Using VASP 6.6.1 at the HSE03 level, we calculate the minimum direct gap of 10 crystals of two elements one at a time until a value of 1.8 eV, within 0.2 eV, is found. The crystal structures had previously been relaxed with PBEsol.

The candidates and their known values of the mean atomic mass are given in the following table.

```
candidate    structure  mean atomic mass (u)
SnO2            P3_221                 50.24
InN           wurtzite                 64.41
TiO2          P4_2/mnm                 26.62
FeSe2             Pnnm                 71.26
Si7Ge5            Pmm2                 46.65
MgO          rock salt                 20.15
InAs       zinc blende                 94.87
TiO2            P3_221                 26.62
NaAs        P2_12_12_1                 48.96
GaN           wurtzite                 41.87
```

Previous results for crystals of two elements reveal an inverse correlation: those with a higher mean atomic mass mostly exhibit a smaller minimum direct gap. This informs the order of evaluation.

MgO is calculated first and gives 6.2 eV. As this exceeds the target, a crystal with a higher mean atomic mass is chosen next: FeSe2, with 71.26 u, which gives 1.9 eV. This crystal therefore meets the criterion of 1.8 eV, and the search concludes after two runs.